We determine the share of B replaced by Al for which the band gap of GaBP2 (R3m) equals 0.911 eV within 0.050 eV, and we do so by running PBE calculations in SIESTA. For this question, the available settings are 0, 33.3, 66.7 and 100 %, and we cannot compute any values in between.

We begin with a run at 66.7 %, which gives 1.232 eV. The value lies above the target. Since a single run does not tell us the direction, we try 0 % next and obtain 0.511 eV.

A straight line through the last two runs reaches the target at about 37 %. The nearest available setting is 33.3 %, which gives 0.909 eV. This meets the target of 0.911 eV within the tolerance, and the search finishes after three runs.